For MgZnHgTe3 (Imm2), the task is to find the strain along [010] under uniaxial stress at which the uniaxial stress comes to 0.861 GPa, give or take 0.080 GPa. The runs were done with PET-OMAD-S in UPET. Keep in mind that we can only run the calculations at -2, -1, +1 and +2 %, so the answer has to be one of those settings.

Starting at +1 %, the value is 0.410 GPa.

The current result is too low, and more stretching needs more tensile stress. Putting those two together, the next setting to try was +2 %. It gave 0.838 GPa.

That is close enough to 0.861 GPa, so no further runs were needed.